## Setting the mean nearest-neighbour distance of Ba2ZrNbO6 (P4/mmm) by shear strain between [110] and [001]

Objective: find the shear strain between [110] and [001] at which the mean nearest-neighbour distance of Ba2ZrNbO6 (P4/mmm) reaches 2.2430 Å, within 0.0007 Å. Method: PBE calculations in VASP. The accessible settings are limited to 0, +2.25, +4.5 and +6.75 %.

A first calculation at 0 % returns 2.2475 Å. The first run used an end setting of the range and the result was too high. Only settings on one side remain. The next run uses +4.5 %, which gives 2.2378 Å. By a linear estimate, the target lies at about +2.1 %. Running at the nearest available setting, +2.25 %, gives 2.2426 Å. Result accepted: 2.2426 Å at +2.25 %. This meets the target after three runs.